The volume per atom of Co4Ni5Cu3 (Pmm2) as a function of pressure

The goal is a volume per atom of 10.44 Å³ for Co4Ni5Cu3 (Pmm2), with a tolerance of 0.05 Å³. We vary the pressure and calculate each case with r2SCAN in VASP. The available settings are limited to 0, 5, 10, 15 and 20 GPa. Other settings cannot be computed.

At 0 GPa, the starting point, the value comes out as 10.94 Å³. Here the result is too high. Since pressure lowers the volume per atom, we can tell where to look rather than guess. The next run uses 10 GPa, and it yields 10.43 Å³. This meets the target of 10.44 Å³ within the tolerance. The search took two runs.